At which pressure does the volume per atom of KLuS2 (R-3m) reach 24.56 Å³, within 0.05 Å³? I ran MACE-MPA-0 calculations in MACE to find out. Calculations were possible at 0, 0.5, 1 and 2 GPa, and at no other settings.

Starting point 0 GPa, result 25.09 Å³. The value so far is too high. Since pressure lowers the volume per atom, the next run goes to 0.5 GPa, which gives 24.81 Å³. Drawing a straight line through the last two results puts the target near 0.95 GPa. I ran the nearest setting, 1 GPa, and got 24.55 Å³. This one is inside the tolerance, and the search ends with three runs.